Which of the crystals of space group P-6m2 that contain sulfur has the wanted bulk modulus

Which of these 9 crystals of space group P-6m2 that contain sulfur has a bulk modulus of 152 GPa, within 4 GPa? The bulk modulus is calculated with PET-OMAD-S in UPET 0.3.1, one candidate at a time.

For each candidate, the formation energy is known from earlier calculations:

\begin{tabular}{lr}
\hline
candidate & formation energy (eV/atom) \\
\hline
HfTi7S8 & -1.65 \\
Nb4PC2S & -0.91 \\
Nb4SeS3 & -0.99 \\
Al4P2S3 & -0.53 \\
Cs2GeCS & 0.27 \\
Al4AsPS3 & -0.49 \\
Ba2Ag2CS & -0.08 \\
Na2ZrWS4 & -1.11 \\
Al4As2S3 & -0.50 \\
\hline
\end{tabular}

Among crystals of space group P-6m2 that contain sulfur, a higher formation energy has mostly gone with a lower bulk modulus in earlier results. That is a useful guide for picking the next candidate. A first calculation for Nb4PC2S yields a bulk modulus of 203 GPa. Too high. Moving to a higher formation energy, the next choice is Al4AsPS3 (-0.49 eV/atom), which yields 81 GPa. A straight line through the last two results puts the target at a formation energy of about -0.73 eV/atom. Of the candidates left, Al4P2S3 comes nearest, at -0.53 eV/atom, and gives 85 GPa. Here the search comes to an end. Going by the rule that guided it and the results in hand, the crystal being sought would have a formation energy between -0.91 eV/atom and -0.53 eV/atom. None of the candidates still untried falls there. For reference, the closest result was 203 GPa, obtained for Nb4PC2S.